This section describes a search for the biaxial strain in the (110) plane that brings the strain normal to the plane of BaSrHf2O6 (I-42m) to 0.5 %, with a tolerance of 0.1 %. All runs use PET-OMAD-S in UPET 0.3.1. Only the settings -2, -1, +1 and +2 % are available for runs.

A first calculation at −2 % yields 1.1 %.

So far the result is too high. It is known that a crystal that is stretched in a plane usually gets thinner across it. The search is therefore moved to −1 %, and 0.6 % is obtained. The search therefore ends, the target of 0.5 % having been reached within the tolerance after two runs.